### Finding a crystal with the wanted effective electron mass among crystals that contain gallium

Which of 13 crystals that contain gallium has an effective electron mass of 0.57 mₑ, within 0.02 mₑ? We calculate the effective electron mass one candidate at a time with PBE in Quantum ESPRESSO. All structures come from a prior relaxation with PBEsol.

The following table gives the minimum direct gap of the candidates, taken from earlier calculations.

```
candidate           minimum direct gap (eV)
AlGaCu2O4 (P-3m1)                      2.20
AlGaSbAs (R3m)                         0.43
YGa2InO6 (P-3m1)                       2.29
GaAgTeSe (Cc)                          0.31
Al2GaInO6 (R3)                         3.18
Ga2InBiO6 (P-3m1)                      1.79
Al2GaN3 (Cm)                           3.29
Al2GaInS6 (P-3m1)                      1.07
GaCuS2 (I-42d)                         0.86
GaNO4 (I-4)                            5.10
Sc5GaN6 (P-6m2)                        1.59
Ga2InP3 (I-4m2)                        1.22
Ga5SbAs2P2 (I-4m2)                     0.50
```

We choose candidates using a trend from earlier results for crystals that contain gallium: where the minimum direct gap is larger, the effective electron mass is mostly larger. Our first calculation, for AlGaSbAs, yields 0.08 mₑ. The value falls short, and Al2GaN3 (minimum direct gap 3.29 eV, which is larger) comes next, giving 0.27 mₑ. Too low, so we pick GaNO4, with a larger minimum direct gap of 5.10 eV, and get 0.57 mₑ. So this crystal is the one we look for, found after three runs.